The task is to find the shear strain between [110] and [001] at which SrTiO3 (cubic perovskite) has a band gap of 2.24 eV, to within 0.01 eV. The band gap is calculated with PBEsol+U in VASP 6.6.1. All crystal structures had first been relaxed with r2SCAN, and the calculations start from these. Only the settings 0, +1.12, +2.25 and +3.38 % are available for the runs, so the answer has to be one of these.

A first run is made at 0 %, and it gives 2.34 eV.

Next comes +1.12 %, which gives 2.31 eV. It is chosen because the first run, made at the extreme setting, gave a value that was too high, so only settings on the opposite side are left to try.

A straight line through the last two runs reaches the target at about +3.7 %. The nearest available setting is +3.38 %, which gives 2.24 eV.

So +3.38 % is the setting we were looking for: it gives 2.24 eV, which meets the target, and it took three runs to get there.